Here is how I found the strain along [0001] under uniaxial stress at which SiC (R3m) has a density of 3.221 g/cm³, to within 0.004 g/cm³. All runs were done with PBEsol in the unnamed plane-wave code. Bear in mind that the calculations can be set up at -1.6, -0.8, 0, +0.8 and +1.6 % and at no other settings.

At −1.6 %, the first calculation came out at 3.263 g/cm³. Since the value was too high and stretching a crystal usually lowers its density, the sensible next step was −0.8 %. It gave 3.242 g/cm³.

A straight line through the last two runs reaches the target at about 0.00 %, and the nearest setting available is 0 %, which gave 3.221 g/cm³. Since this lies within the tolerance, the search was complete after three runs.

All of the runs described so far are listed below, from first to last.

| strain (%) | density (g/cm³) |
|---|---|
| −1.6 | 3.263 |
| −0.8 | 3.242 |
| 0 | 3.221 |